The aim is to find, among 11 crystals of space group P-3m1, one with a transverse speed of sound of 2.84 km/s to within 0.10 km/s. I compute the transverse speed of sound for one candidate at a time using PET-OMat-S in UPET 0.3.1. Earlier calculations give the mean nearest-neighbour distance for each candidate, as summarised below.

\begin{tabular}{lr}
\hline
candidate & mean nearest-neighbour distance (Å) \\
\hline
Cr4W3MoN8 & 2.090 \\
ZrTa5C6 & 2.244 \\
Ba2EuSi6 & 2.695 \\
PdPtSn2 & 2.766 \\
CrWMo2N4 & 2.140 \\
Rb3BrCl2 & 3.478 \\
Zr2TaN3 & 2.249 \\
WMoN2 & 2.188 \\
Al7InP8 & 2.525 \\
Zr2RuN3 & 2.220 \\
Mg3As2 & 2.687 \\
\hline
\end{tabular}

Among crystals of space group P-3m1, a larger mean nearest-neighbour distance has mostly gone with a lower transverse speed of sound in earlier results, and I rely on this to choose among the candidates. I start with PdPtSn2, whose transverse speed of sound comes out as 1.75 km/s. Since the value is too low, the next candidate should have a smaller mean nearest-neighbour distance. I take Zr2TaN3 (2.249 Å), which yields 3.45 km/s. From a linear estimate based on the last two results, I expect the target near a mean nearest-neighbour distance of 2.435 Å. The nearest remaining candidate is Al7InP8, at 2.525 Å, which yields 2.98 km/s. Following a straight line through the last two results, the target should lie near a mean nearest-neighbour distance of 2.607 Å. The closest remaining candidate, Mg3As2 at 2.687 Å, gives 2.52 km/s. For a target of 2.84 km/s, the results so far narrow the expected mean nearest-neighbour distance to the interval from 2.525 Å to 2.687 Å. None of the untried candidates lies within this interval, and the search therefore ends without a hit. The best result, obtained for Al7InP8, was 2.98 km/s.